For Ga2CdSe4 (I-4), which biaxial strain in the (001) plane brings the volume per atom to 25.633 Å³, within 0.040 Å³? Each trial is an r2SCAN calculation in GPAW 26.7.0. The available settings are -3, -2, -1 and 0 %. There are no runs at any other setting.

First run, at 0 %: 26.090 Å³. We know that stretching a crystal usually gives it more volume. With the current value too high, that points to −2 %, and the run there gives 25.633 Å³. That meets the target of 25.633 Å³ within the tolerance, which ends the search.